Using PBEsol in the unnamed plane-wave code, I searched for the pressure at which TiSi2 (Cmcm) has a shortest interatomic distance of 2.380 Å, with a tolerance of 0.001 Å. In practice, runs were possible at the following settings and no others: 0, 0.3, 0.7, 1.5, 3, 5, 7.5 and 10 GPa.

Starting at 0 GPa gives a value of 2.394 Å.

It is known that pressure usually brings the atoms closer together. As the result up to this point was too high, this pointed towards 3 GPa, which gave 2.386 Å.

A linear estimate based on the last two runs gives about 5.25 GPa. The nearest available setting is 5 GPa, and there the result is 2.381 Å.

This lies close enough to the target of 2.380 Å, and the search was therefore stopped after three runs.